Using PBE in Quantum ESPRESSO, we calculate the band gap of 13 crystals of space group C2/c one at a time until we find one at 4.4 eV, within 0.2 eV.

Below are the values of formation energy for all candidates, as obtained in earlier calculations.

```
candidate   formation energy (eV/atom)
NaAlSi2O6                       -2.732
Ag3PO4                          -1.055
Co2Ir                            0.017
GeO2                            -1.571
SiO2                            -2.798
MoP4                            -0.363
MgZnO2                          -1.986
LiNbO3                          -2.528
Li6Hf2O7                        -2.645
Li3Ni2SbO6                      -1.346
CO2                             -0.745
Li2CrO3                         -2.078
SbPO5                           -1.709
```

For crystals of space group C2/c, previous results suggest that the formation energy and the band gap tend to move in opposite directions: a higher formation energy mostly means a smaller band gap. The search makes use of this. We started with MgZnO2, which gives 2.1 eV. That is too low, so the next candidate should have a lower formation energy. We chose NaAlSi2O6, whose formation energy is -2.732 eV/atom, and it gives 5.3 eV. A linear estimate from the two most recent results gives a formation energy of about -2.522 eV/atom. The nearest remaining crystal is LiNbO3, with -2.528 eV/atom, and it gives 3.6 eV. Drawing a straight line through the last two results, we expect the target at a formation energy of roughly -2.624 eV/atom. Li6Hf2O7, with -2.645 eV/atom, is the nearest remaining candidate and gives 4.5 eV. This crystal meets the target within the tolerance, so no further candidates were needed after four runs.